The aim here is to find the biaxial strain in its plane that gives GeBiSbTe4 (single layer) a minimum direct gap of 0.642 eV, within 0.009 eV. I ran the calculations with revPBE in GPAW. Runs can be done at -0.5, 0, +0.5 and +1 % and at no other setting.

The search began at 0 %, with a result of 0.605 eV.

The result lies below the target, but one run says nothing about the direction, so I added a run at +1 %. That gave 0.453 eV.

The last step went the wrong way, so I tried −0.5 %, on the other side. It gave 0.637 eV.

Since this lies within the tolerance, no further runs were needed. The search took three runs in total.